Among 9 films with (100) faces that contain oxygen, we look for an ionisation energy of 2.440 eV. A deviation of up to 0.070 eV is accepted. Candidates are calculated one by one with rev-vdW-DF2, using VASP. Geometry: relaxed with PBEsol before the calculations shown here. Earlier calculations give the band gap of each candidate:

| candidate | crystal structure | film | band gap (eV) |
|---|---|---|---|
| TiO2(100) | P2_1/c | 9.4 Å | 2.3 |
| HfTiO4(100) | C2/m | 10.0 Å | 2.0 |
| HfO2(100) | P4_2/nmc | 7.1 Å | 3.6 |
| CsCuO(100) | Cmcm | 11.8 Å | 0.5 |
| Zn3CdO4(100) | – | 11 Å, Cd at the surface | 0.7 |
| Sr2TiSnO6(100) | I4/m | 11.2 Å | 2.6 |
| ZnO(100) | – | 11 Å, Zn at the surface | 1.0 |
| ZrO2(100) | Pca2_1 | 13.1 Å | 3.6 |
| LiSiNO(100) | Pca2_1 | 5.2 Å | 3.4 |

For films with (100) faces that contain oxygen, a larger band gap mostly means a higher ionisation energy. We use this to choose the next candidate. We calculate TiO2(100) first. It gives 7.818 eV. Above the target. Next candidate: CsCuO(100), with a smaller band gap of 0.5 eV. Result: 2.457 eV. That matches the target. The search stops here.